This memo tracks a search over 13 crystals of space group I-4m2 that contain sulfur. Target effective electron mass: 0.104 mₑ, within 0.010 mₑ. Runs use PBEsol in VASP, one crystal at a time. The candidates and their minimum direct gap, as found in earlier calculations, are as follows.

| candidate | minimum direct gap (eV) |
|---|---|
| Hg3Pb2S5 | 0.561 |
| Zn3Se2S | 1.436 |
| MgHg2S3 | 0.474 |
| Mg2HgSe2S | 1.025 |
| LaAlS3 | 0.478 |
| Zn2Cd3TeS4 | 0.548 |
| MgZn2S3 | 2.388 |
| Mg3Te2S | 2.018 |
| Mg5TeS4 | 1.880 |
| Zn2HgSe2S | 0.371 |
| BeCd2Te2S | 0.932 |
| Cd2HgS3 | 0.438 |
| MgCd2S3 | 1.641 |

Earlier results on crystals of space group I-4m2 that contain sulfur are used here. In that group, the effective electron mass is mostly larger where the minimum direct gap is larger.

Mg5TeS4 is calculated first and gives 0.258 mₑ. Above target. Next candidate: BeCd2Te2S, whose minimum direct gap is smaller at 0.932 eV. Result: 0.128 mₑ. Linear estimate from the last two results: minimum direct gap near 0.757 eV. Closest remaining candidate: Hg3Pb2S5, at 0.561 eV. Result: 0.357 mₑ. For Hg3Pb2S5 the result moved away from the target. The minimum direct gap is a rough guide only. We continue. Being above the target, the result points toward a smaller minimum direct gap, so we calculate Zn2HgSe2S (0.371 eV) and find 0.048 mₑ. A linear estimate puts the target at about 0.405 eV in minimum direct gap. The nearest candidate left is Cd2HgS3, with 0.438 eV. Result: 0.058 mₑ. Too low. Next is a crystal with a larger minimum direct gap: Zn2Cd3TeS4, at 0.548 eV. It gives 0.100 mₑ. The target was 0.104 mₑ. This crystal meets it, so the search stops.